Finding a crystal with the wanted net spin moment per atom among crystals that contain tin

I was looking for one among 11 crystals that contain tin with a net spin moment per atom of 0.697 μB, to within 0.020 μB. Each candidate was calculated in turn in VASP using PBEsol.

I started from the mean nearest-neighbour distance values that earlier calculations had produced for the candidates:

```
candidate            mean nearest-neighbour distance (Å)
LaGdAg4Sn4 (P4mm)                                   2.82
FePdSn2 (P6/mmm)                                    2.67
SrVSi2Sn2 (Amm2)                                    2.73
HfIn2Cu2SnO8 (Imm2)                                 2.04
LuMn6Sn6 (P6/mmm)                                   2.72
Co3Sn2IN (R3m)                                      2.11
HfRuSn2O6 (P4/mmm)                                  2.14
Fe6Si3GeSn2 (P-6m2)                                 2.39
TaFeSn2O6 (Fm-3m)                                   2.14
Co4GeSn (P-6m2)                                     2.39
MnGa2SnO6 (P-6m2)                                   2.01
```

For crystals that contain tin, a larger mean nearest-neighbour distance had mostly gone with a larger net spin moment per atom in earlier results. I chose candidates with that in mind.

I started with Co4GeSn, which gave 0.323 μB. That was too low, so I took a crystal with a larger mean nearest-neighbour distance next: LaGdAg4Sn4, with a mean nearest-neighbour distance of 2.82 Å. It gave 0.694 μB. With this crystal inside the tolerance, the search was complete after two runs.